The maximum zone-centre phonon frequency without LO shift of crystals of four elements: a search for a given value

To find a crystal among 12 crystals of four elements with a maximum zone-centre phonon frequency without LO shift of 671 cm⁻¹, within 20 cm⁻¹, the candidates were calculated one by one with LDA, using GPAW. Earlier calculations had provided the bulk modulus for every candidate. These values are given in the following table.

```
candidate   structure  bulk modulus (GPa)
ZrTaCN         P4/mmm               318.0
Al4SbAs2P       P-42m                73.1
In4SbAs2P       P-42m                58.9
Ga4SbAs2P       P-42m                73.8
Ba2AgAuBi2      P-6m2                47.5
LiZrSiP        P4/nmm               113.3
GaB2SbAs2       I-4m2               105.2
CsRbMgSe2       P-4m2                27.8
LiMgRhSn        F-43m               105.5
SrScGeH         P-6m2                59.0
ZnHgTeSe          R3m                53.8
ScAlInN3         P3m1               228.8
```

For crystals of four elements, a higher bulk modulus had mostly coincided with a higher maximum zone-centre phonon frequency without LO shift in earlier results, so candidates were selected with this in mind.

1. The calculation for ZnHgTeSe, the first candidate, gave 182 cm⁻¹.
2. This was too low, so a crystal with a higher bulk modulus was tried next: ScAlInN3, with a bulk modulus of 228.8 GPa. It gave 680 cm⁻¹.

The search therefore ended with this crystal, which came within the tolerance of the target.